Using MACE-MPA-0+D3(BJ) in MACE, we look for the biaxial strain in the (001) plane that gives YScGaN3 (Imm2) an in-plane stress of -12.8 GPa, within 1.0 GPa. For this question the available settings are -3, -1.5, +1.5 and +3 %, and the answer must be drawn from among them.

Starting at +1.5 %, we find 5.4 GPa.

It helps here to recall that more stretching needs more tensile stress. The value obtained so far is too high, so the next run uses -1.5 %, on the side this indicates, and yields -6.0 GPa.

The last two runs, joined by a straight line, point to roughly -3.3 %. At -3 %, the nearest available setting, the result is -12.8 GPa.

With this result inside the tolerance, the search is complete. It took three runs.